# Finding the pressure at which PdTe2 (CdI2 type) reaches a target lattice parameter c

Using VASP 6.6.1 with rSCAN, runs at several settings were made to find the pressure at which the lattice parameter c of PdTe2 (CdI2 type) is 5.1239 Å, within 0.0100 Å. Only the settings 0, 1.5, 3 and 6 GPa were available for the runs.

The first run, at 0 GPa, gives 5.2732 Å. It is known that pressure usually shortens the lattice parameters. As the current value was too high, this pointed towards 1.5 GPa, and that run returned 5.1820 Å.

From a linear estimate based on the last two runs, the target should be reached at about 2.5 GPa. Running at the nearest available setting, 3 GPa, gives 5.1179 Å. This meets the target of 5.1239 Å within the tolerance, which brought the search to an end.